# Minimum optical phonon frequency of H9C11O (P-1) as a function of pressure

The task is to find the pressure at which the minimum optical phonon frequency of H9C11O (P-1) reaches 45.7 cm⁻¹, within 0.8 cm⁻¹. rVV10 calculations in the unnamed code provide the answer. We can run calculations only at 0, 0.5, 1 and 2 GPa.

Starting at 0 GPa, the result is 39.7 cm⁻¹. The search opens at the extreme end of the range, and the result there is too low. That leaves settings on one side only. We run 1 GPa next and obtain 49.5 cm⁻¹. The linear estimate from the last two runs puts the target near 0.61 GPa. We run the closest setting, 0.5 GPa, and get 45.7 cm⁻¹. This is close enough to 45.7 cm⁻¹ to meet the tolerance, so no further runs follow.